## Setting the minimum direct gap of AlN (wurtzite) by biaxial strain in the (0001) plane

At which biaxial strain in the (0001) plane does the minimum direct gap of AlN (wurtzite) reach 3.44 eV, within 0.04 eV? Calculations with rev-vdW-DF2 in CP2K 2026.2 are used to find out. The available settings are limited to 0, +1.2, +2.4 and +3.6 %.

First up is 0 %, giving 4.15 eV. Run one used an extreme setting, and its value was too high. That leaves settings on one side only, and +1.2 % comes next, giving 3.90 eV. A linear estimate from the last two runs points to about +3.4 %. The closest setting we can use is +3.6 %, and it gives 3.43 eV. This is close enough to 3.44 eV, and the search ends.

For reference, the runs described so far are collected below in the order in which they were made.

```json
[
  {"strain (%)": 0, "minimum direct gap (eV)": 4.15},
  {"strain (%)": 1.2, "minimum direct gap (eV)": 3.90},
  {"strain (%)": 3.6, "minimum direct gap (eV)": 3.43}
]
```